Finding the strain along a shortest lattice vector under uniaxial stress that gives WS2 (single layer) the wanted band gap

Goal: find the strain along a shortest lattice vector under uniaxial stress at which the band gap of WS2 (single layer) reaches 1.816 eV, within 0.007 eV. Calculations with WC in FLEUR answer this. Geometries come from an earlier relaxation with r2SCAN. Possible settings: -0.5, 0, +0.5 and +1 % only.

At +1 % the result is 1.679 eV. Result too low at the extreme setting used first. Only one side is left to try, starting with +0.5 %: 1.726 eV. A linear estimate from the last two runs points to about -0.46 %. The closest available setting, -0.5 %, gives 1.820 eV. The search ends with this run, as the result lies within the tolerance.